# Finding among crystals of space group Im-3m a crystal with a given bulk modulus

The aim is to find, among 15 crystals of space group Im-3m, a crystal with a bulk modulus of 32 GPa, accepted within 7 GPa. Each candidate is calculated separately with PBE, using VASP.

For each candidate, the volume per atom is already known from previous calculations and is listed below.

```
candidate	volume per atom (Å³)
Sc4AlRu3	17.183
Al3FeCo4	11.548
AgS3	17.562
Al4Ni3Rh	12.567
Ba4TiSn3O12	14.293
Cs3KBr4	40.434
CsK3Br4	35.835
Ti7Nb	17.200
Al4Co3Rh	12.147
Sc4Al3Ru	18.607
Li4Mg3Hg	19.213
Ta7Nb	18.281
AlRu4Ge3	13.792
Al4Ni3Cu	12.370
Cs4IBr3	44.775
```

Among crystals of space group Im-3m, a larger volume per atom has mostly gone with a lower bulk modulus in earlier results. This trend guides the choice of candidates.

Starting with Cs3KBr4, the calculated bulk modulus is 13 GPa. To bring the value up, the next candidate should have a smaller volume per atom. The choice is CsK3Br4, at 35.835 Å³, which gives 15 GPa. Since the value is too low, a candidate with a smaller volume per atom is chosen next. This is Li4Mg3Hg, whose volume per atom is 19.213 Å³, and its result is 28 GPa. That meets the target of 32 GPa within the tolerance, and the search stops after three runs.